On the strain along [1-100] under uniaxial stress required for a given uniaxial stress of MgZn2Cd3S6 (P3m1)

This section seeks the strain along [1-100] under uniaxial stress that brings the uniaxial stress of MgZn2Cd3S6 (P3m1) to -0.437 GPa within 0.090 GPa, using a series of PBE calculations in GPAW. The set of settings at which calculations were possible is limited to -1.5, -0.75, +0.75 and +1.5 %.

A first run is made at -1.5 %, giving -0.836 GPa. Given that the present result is too low, and given that more stretching needs more tensile stress, the appropriate next setting is -0.75 %. It gives -0.418 GPa. Since this agrees with the target of -0.437 GPa to within the tolerance, the search concludes after two runs.